# On the strain along [110] under uniaxial stress required for a given band gap of SiO2 (rutile)

For SiO2 (rutile), the strain along [110] under uniaxial stress is sought at which the band gap comes to 6.14 eV, within 0.01 eV. Each run is a calculation with rSCAN in Quantum ESPRESSO. The structures used here are those obtained from a previous relaxation with PBEsol. The set of settings at which calculations were possible is limited to -3.6, -2.4, -1.2 and 0 %.

A first run is made at 0 %, giving 6.03 eV.

A value that is too low at an extreme setting leaves only one direction open. Accordingly, −2.4 % was examined next, and it gave 6.24 eV.

A linear estimate from the last two runs places the target near −1.3 %. The closest setting that can be used is −1.2 %, and there the value is 6.14 eV.

This lies within the tolerance around the target of 6.14 eV, and the search ends after three runs.